Among 12 crystals that contain sulfur, one is sought whose density equals 6.307 g/cm³ to within 0.100 g/cm³. Calculations with TPSS in VASP 6.6.1 are made for a single candidate at a time. The candidates, with their previously known mean atomic masses, are these:

```json
[
  {"candidate": "CdZnS2", "structure": "P-4m2", "mean atomic mass (u)": 60.48},
  {"candidate": "GeSnS2", "structure": "Cm", "mean atomic mass (u)": 63.86},
  {"candidate": "PbSeS", "structure": "Ima2", "mean atomic mass (u)": 106.08},
  {"candidate": "Sn3SeS2", "structure": "I4/mmm", "mean atomic mass (u)": 83.20},
  {"candidate": "AlAgS2", "structure": "P3m1", "mean atomic mass (u)": 49.74},
  {"candidate": "Ga2S3", "structure": "Cc", "mean atomic mass (u)": 47.13},
  {"candidate": "PtS", "structure": "P4_2/mmc", "mean atomic mass (u)": 113.57},
  {"candidate": "CdS", "structure": "zinc blende", "mean atomic mass (u)": 72.23},
  {"candidate": "HgS", "structure": "zinc blende", "mean atomic mass (u)": 116.33},
  {"candidate": "PbS2", "structure": "I4/mcm", "mean atomic mass (u)": 90.44},
  {"candidate": "Pb4Se3S", "structure": "Pm-3m", "mean atomic mass (u)": 137.22},
  {"candidate": "Pb2SeS", "structure": "R-3m", "mean atomic mass (u)": 131.36}
]
```

Earlier results for crystals that contain sulfur show that those with a higher mean atomic mass mostly have a higher density, and this guides the choice of candidates.

1. A first calculation, for Ga2S3, returns 3.480 g/cm³.
2. The result lies below the target. The next choice, Sn3SeS2, has a higher mean atomic mass of 83.20 u and gives 5.423 g/cm³.
3. Drawing a straight line through the two latest results gives a mean atomic mass of about 99.61 u. PbSeS, with 106.08 u, is the nearest of those remaining and gives 6.949 g/cm³.
4. Linear estimate from the last two results: mean atomic mass about 96.45 u. Closest remaining candidate: PbS2, at 90.44 u. Result: 6.361 g/cm³.

The result is within tolerance of the target, which identifies this as the crystal sought.